Searching crystals of space group Imm2 for a target mean nearest-neighbour distance

Among 14 crystals of space group Imm2, the question is which has a mean nearest-neighbour distance of 2.09 Å, within 0.03 Å. To answer it, candidates are calculated in turn with PBE in VASP 6.6.1. The mean atomic mass of each candidate is already known and is listed in the table below.

```
candidate     mean atomic mass (u)
In5Sb2As3                   104.24
Si2GeC3                      27.47
Hf2SiGeO8                    48.81
Mg2BeO3                      17.60
Zn2Hg2PbS5                   89.94
GaB2As3                      52.68
Ga5Bi3P2                    103.75
Ge5Se2S3                     61.73
Sc2GeSe3S                    61.64
Al6InAs6P                    54.09
BaAl2SnO6                    40.60
Mg5TeSeS3                    42.43
ZnAl2In2CdO8                 42.10
Cu3I2Br                      87.39
```

For crystals of space group Imm2, previous results suggest a simple guide: where the mean atomic mass is higher, the mean nearest-neighbour distance is mostly larger as well. The candidates are picked with this in mind. We begin with Si2GeC3. Its mean nearest-neighbour distance comes out as 1.84 Å. The result falls short, and the next choice is Hf2SiGeO8, whose mean atomic mass of 48.81 u is higher. It yields 1.88 Å. Because this is too low, we try Ge5Se2S3, which has a higher mean atomic mass (61.73 u), and obtain 2.54 Å. A straight line through the last two results puts the target at a mean atomic mass of about 52.92 u. Of the candidates left, GaB2As3 comes nearest (52.68 u), and it gives 2.15 Å. The search stops here without a result. Applied to the results so far, the rule used in this search narrows the mean atomic mass of the wanted crystal to the interval from 48.81 u to 52.68 u. No untried candidate lies in that interval. The closest computed value is 2.15 Å, which is that of GaB2As3.